**Setting the band gap of Zn2Sn3O8 (P6_3mc) by biaxial strain in the (0001) plane**

For Zn2Sn3O8 (P6_3mc), which biaxial strain in the (0001) plane gives a band gap of 3.415 eV within 0.010 eV? Calculations with HSE06@PBE in GPAW 26.7.0 answer this. Before these calculations, the structures were relaxed with PBEsol. Runs are possible at -3, -2, -1 and 0 % only.

We begin at 0 % and get 3.228 eV. Run one was made at an extreme setting and came out too low. That leaves settings on one side only. -2 % is next, with a result of 3.414 eV. The result is close enough to 3.415 eV. The search ends here, after two runs.